Which of 14 crystals that contain antimony has a maximum zone-centre phonon frequency without LO shift of 195.8 cm⁻¹, to within 10.0 cm⁻¹? We calculate the maximum zone-centre phonon frequency without LO shift one candidate at a time with PET-OMAD-S in UPET 0.3.1.

Each candidate's mean atomic mass is available in advance, as listed below.

\begin{tabular}{lrr}
\hline
candidate & structure & mean atomic mass (u) \\
\hline
AlGa3SbAs3 & Cm & 72.8 \\
ScGaSb2 & P3m1 & 89.5 \\
Al7SbAs6 & R3m & 54.3 \\
LiCuSb & P6\_3mc & 64.1 \\
B2SbAs & R3m & 54.6 \\
Al2InBSb4 & P3m1 & 83.3 \\
AlSb3As3P & Pm & 81.0 \\
Ga4SbAs2P3 & Cm & 64.3 \\
Al3InSb4 & P-4m2 & 85.4 \\
Li2NbSbSe6 & R-3 & 70.2 \\
Ga6Sb5As & Cm & 91.8 \\
GaSb & Pa-3 & 95.7 \\
Sb2AsP & P-4m2 & 87.4 \\
Ga2In3Sb4As & R3m & 104.6 \\
\hline
\end{tabular}

Earlier work on crystals that contain antimony shows that their maximum zone-centre phonon frequencies without LO shift mostly fall as their mean atomic masses grow, so the mean atomic mass of a candidate is a fair guide to its maximum zone-centre phonon frequency without LO shift.

The search begins with ScGaSb2. Its calculated maximum zone-centre phonon frequency without LO shift is 240.5 cm⁻¹.

This is too high, so we go to a crystal with a higher mean atomic mass: GaSb, whose mean atomic mass is 95.7 u. It gives 198.8 cm⁻¹.

This crystal is the one we were looking for.